This entry records a search among 11 crystals of two elements for one with a mean nearest-neighbour distance of 2.61 Å, within 0.03 Å. Candidates are calculated one after another with PET-OMat-S, using UPET.

The table below gives the known mean atomic mass of every candidate.

| candidate | mean atomic mass (u) |
|---|---|
| CaAs (P-62m) | 57.50 |
| TiH2 (I4/mmm) | 16.63 |
| Si7Sn (R3) | 39.41 |
| Ge3Pb (P3m1) | 106.27 |
| MnFe (Cmme) | 55.39 |
| Pt2Si3 (P6_3/mmc) | 94.88 |
| GePb7 (P-43m) | 190.38 |
| MnPd (C2/m) | 80.68 |
| Cu3Ru (Cmmm) | 72.93 |
| VC (rock salt) | 31.48 |
| Ni3Sn (Fm-3m) | 73.70 |

Earlier results for crystals of two elements show that those with a higher mean atomic mass mostly have a larger mean nearest-neighbour distance, which guides the choice of candidate.

The search starts with Cu3Ru, which gives 2.48 Å.

Since this lies below the target, the next candidate is Pt2Si3, with a higher mean atomic mass of 94.88 u. It gives 2.48 Å.

As the result is too low, the search moves to a higher mean atomic mass, choosing Ge3Pb (106.27 u). This gives 2.60 Å.

This is the crystal that matches 2.61 Å, so the search finishes here.